The question here is which biaxial strain in the (010) plane brings the density of ZrHf4N5 (R-3m) to 12.31 g/cm³ within 0.03 g/cm³, and we address it with PET-OMAD-S in UPET 0.3.1. Only the settings 0, +1, +2 and +3 % were available for the calculations, and any answer must be drawn from them.

At 0 %, the initial run gives 12.69 g/cm³. The value so far was too high. Because stretching a crystal usually lowers its density, the next run used +2 %, which gave 12.37 g/cm³.

The last step went the right way but not far enough, so the next run is at +3 %, further on. It gives 12.21 g/cm³. The target of 12.31 g/cm³ falls between the results for +2 % and +3 %, and since no setting lies between these two, the search stops here without success. Of the pair, +2 % comes closest, at 12.37 g/cm³. A linear estimate between the two gives about +2.4 %.